**Crystal selection by Debye temperature among crystals of space group P-4m2**

The question is which of 11 crystals of space group P-4m2 has a Debye temperature equal to 695 K to within 40 K. Candidates are calculated one after another with PBE, using VASP 6.6.1. Earlier calculations give the following values of volume per atom for the candidates.

```
candidate  volume per atom (Å³)
Al2SbP                   25.187
GaAlSb2                  30.133
GaBP2                    15.905
HgZnTe2                  33.031
SnC3                     10.406
GeC3                      8.708
Si3C                     14.873
SiC3                      8.076
K3NaTe2                  43.246
Si3Sn                    23.863
Si2GeSn                  24.835
```

In earlier results for crystals of space group P-4m2, crystals with a larger volume per atom mostly had a lower Debye temperature, and this is used to direct the search.

1. Run 1, K3NaTe2: 138 K.
2. To raise the result, Al2SbP is chosen, whose volume per atom is smaller (25.187 Å³). Its value is 368 K.
3. The value is too low. GaBP2, with its smaller volume per atom of 15.905 Å³, is calculated next and yields 614 K.
4. Assuming a linear relation between the last two points gives 12.849 Å³. The remaining candidate closest to this in volume per atom is Si3C (14.873 Å³). Its value is 731 K.

This is the crystal that was looked for. No further candidates are examined.